Determination of the biaxial strain in the (0001) plane at which ZrNCl (R-3m) attains a target density

The question addressed was at which biaxial strain in the (0001) plane the density of ZrNCl (R-3m) attains 4.626 g/cm³, within 0.010 g/cm³. It was answered by PET-OMat-S+D3(BJ) calculations performed with UPET. No runs can be carried out except at -4.5, -3, -1.5 and 0 %.

A first calculation was made at 0 %, yielding 4.542 g/cm³. So far the result is too low. It is known that stretching a crystal usually lowers its density. Accordingly, -3 % is chosen as the next setting, and 4.721 g/cm³ is obtained. Drawing a straight line through the last two points yields about -1.4 % for the target. The next run was therefore performed at -1.5 %, giving 4.629 g/cm³. The target of 4.626 g/cm³ is thus met within the tolerance, and the search is ended after three runs.